# The elastic constant C33 of crystals of space group P3m1 that contain copper: locating a target value

This example searches among 13 crystals of space group P3m1 that contain copper. The goal is an elastic constant C33 of 287.2 GPa, within 5.0 GPa. Each run calculates one candidate with EAM in LAMMPS. Each candidate's volume per atom is known from earlier calculations and is shown in the table.

```
candidate     volume per atom (Å³)
CoNiCu3Pt                     11.9
Co3CuAg2                      13.5
NiCu3Pt                       13.0
Co5CuAg6                      14.4
CoCu5Ag2                      13.4
CoNi2Cu2Pt                    11.8
Al7Co2Ni2Cu4                  15.1
Al2Cu3Ag                      14.5
Co9Cu5                        11.4
Co2CuAg                       13.0
Ti2TaCu3                      15.1
CoNiCu                        11.3
CoNi3Cu8Ag4                   13.3
```

Earlier results for crystals of space group P3m1 that contain copper show that those with a larger volume per atom mostly have a lower elastic constant C33. We use this to choose the next candidate.

1. The search begins with Co3CuAg2, which gives 221.4 GPa.
2. The result lies below the target. So we turn to CoNi2Cu2Pt, which has a smaller volume per atom of 11.8 Å³. Its value is 265.5 GPa.
3. We are too low. A crystal with a smaller volume per atom should help. CoNiCu has 11.3 Å³ and gives 291.1 GPa.

So this is the crystal we wanted. The search took three runs.